For TiReGe (P-62m) I look for the strain along [11-20] under uniaxial stress that brings the volume per atom to 15.12 Å³, give or take 0.01 Å³, using r2SCAN in VASP. Runs are possible at -1, 0, +1 and +2 % only, so I have to work with those points.

First run at 0 %: 15.01 Å³.

The value so far is too low. Since stretching a crystal usually gives it more volume, I moved to +1 %, which gives 15.06 Å³.

The linear estimate from the last two runs is about +2.2 %. Nearest setting available: +2 %. Result: 15.12 Å³.

The result matches the target of 15.12 Å³ closely enough, so I end the search.